### The biaxial strain in the (100) plane at which Zn2Hg4Te3Se3 (Pm) reaches the wanted density

Our aim was to tune the biaxial strain in the (100) plane until the density of Zn2Hg4Te3Se3 (Pm) came within 0.010 g/cm³ of 7.248 g/cm³. All runs were done in LAMMPS 22 Jul 2025 with Stillinger-Weber. Only the settings 0, +1, +2 and +3 % were possible for the runs.

We started at 0 % and got 7.441 g/cm³. So far the value is too high. We know that stretching a crystal usually lowers its density, so the next step was +2 %, which gave 7.307 g/cm³.

From a straight line through the last two runs we expect the target at about +2.9 %. The nearest setting is +3 %, giving 7.244 g/cm³. That is within the tolerance, so the search stops here.